This search determined the biaxial strain in the (001) plane at which the minimum direct gap of Sr2HfTiO6 (Amm2) equalled 2.844 eV within 0.009 eV, using PBEsol in VASP. Calculations could be carried out only at -2, -1, 0, +1 and +2 %.

A first calculation at 0 % yielded 2.953 eV. With the result too high and no direction yet known, the next run was placed at -2 %. It gave 3.022 eV.

A straight line through the last two runs reached the target at about +3.2 %. The nearest available setting, +2 %, gave 2.847 eV. This met the tolerance, and the search stopped after three runs.